Of 10 crystals that contain nitrogen, one is sought whose effective electron mass is 0.30 mₑ, within 0.01 mₑ. Runs use HSE06 in VASP, one candidate after another.

Values of band gap for the candidates come from earlier calculations and are given below.

| candidate | band gap (eV) |
|---|---|
| InBN2 (R3m) | 2.051 |
| ZnGeN2 (R-3m) | 2.149 |
| SiGe5N8 (Pm) | 4.230 |
| GaN (zinc blende) | 3.057 |
| AlBN2 (R3m) | 4.469 |
| MgGeN2 (I-42d) | 4.054 |
| AlCdNO (Pmc2_1) | 1.946 |
| AlN (rock salt) | 6.092 |
| Si3Ge3N8 (C2) | 4.688 |
| GaN (wurtzite) | 3.247 |

Earlier results suggest a rule for crystals that contain nitrogen. Those with a larger band gap mostly show a larger effective electron mass, and the next candidate is picked accordingly.

GaN (zinc blende) is calculated first and gives 0.20 mₑ. Below the target, so the search moves to a larger band gap. Si3Ge3N8, with 4.688 eV, gives 0.39 mₑ. Linear estimate from the last two results: a band gap of about 3.915 eV. The closest remaining candidate is MgGeN2, at 4.054 eV. It gives 0.25 mₑ. Joining the last two points with a straight line gives a band gap near 4.280 eV. SiGe5N8, with 4.230 eV, is nearest among the rest and gives 0.30 mₑ. This is the crystal in question, and the search ends.